Goal: among 14 crystals that contain selenium, find one with a minimum direct gap of 1.33 eV, within 0.07 eV. Minimum direct gap is calculated one candidate at a time with PBE in VASP.

Known mean atomic mass for each candidate:

```
candidate    structure  mean atomic mass (u)
LaAgTeSe        P2_1/c                 113.3
SnPb6Se7        I4/mmm                 136.8
Mg5TeSe2S2         R3m                  47.1
MgZn4Se4S          R3m                  63.4
BaTiH2Se2         Pmm2                  57.5
K2ZnSiSe4          I-4                  60.9
Mg3Se2S          I-4m2                  43.8
Mg2Cd2Te3Se        R3m                  91.9
Na2La2SeO3        Imm2                  56.3
Zn3SeS2           C222                  56.5
HfTiPb2Se6        Pmm2                 111.5
Mg2Zn2Te3Se        R3m                  80.1
Zn2SeS          Pmn2_1                  60.4
Zn3CdSeS3         Amm2                  60.5
```

Guide for the selection: in earlier results for crystals that contain selenium, mean atomic masses and minimum direct gaps mostly move in opposite directions.

K2ZnSiSe4 is run first and gives 2.20 eV. The result is above target, so Mg2Cd2Te3Se, with a higher mean atomic mass of 91.9 u, is next. It gives 0.72 eV. From a linear estimate, the target lies at a mean atomic mass of about 79.1 u. Mg2Zn2Te3Se has 80.1 u and yields 1.22 eV. This lies below the target. A crystal with a lower mean atomic mass is tried next: MgZn4Se4S, at 63.4 u. The result is 1.35 eV. Match found after four runs: this is the crystal that was sought.